For GaIn7Te4Se4 (Pm), the strain along [100] under uniaxial stress giving a uniaxial stress of 0.6 GPa (within 0.1 GPa) is determined by a series of r2SCAN+D3(BJ) runs in VASP. No settings other than -2, -1, +1 and +2 % were considered in the runs.

The search is started at −1 %, which gives −0.6 GPa.

It is known that more stretching needs more tensile stress. As the current value is too low, +2 % is run next and gives 1.1 GPa.

A straight line through the last two runs reaches the target at about +1.1 %. The nearest available setting, +1 %, gives 0.5 GPa.

This result lies within the tolerance, so no further runs are made.